We sought the strain along [111] under uniaxial stress at which the maximum zone-centre phonon frequency without LO shift of Ba2ZrPbO6 (Fm-3m) reaches 753.0 cm⁻¹, within 0.6 cm⁻¹, using r2SCAN calculations in the unnamed plane-wave code. Runs are available at -1, -0.5, 0, +0.5 and +1 % and at no other settings.

At 0 %, the calculated value is 750.1 cm⁻¹. The value falls short of the target. To establish the direction of change, we ran a second calculation at +0.5 %, which yields 747.1 cm⁻¹. A linear estimate based on the last two points places the target near -0.48 %. We therefore ran at -0.5 %, the closest setting available, and obtained 752.7 cm⁻¹. With the target of 753.0 cm⁻¹ now matched within the tolerance, the search ends after three runs.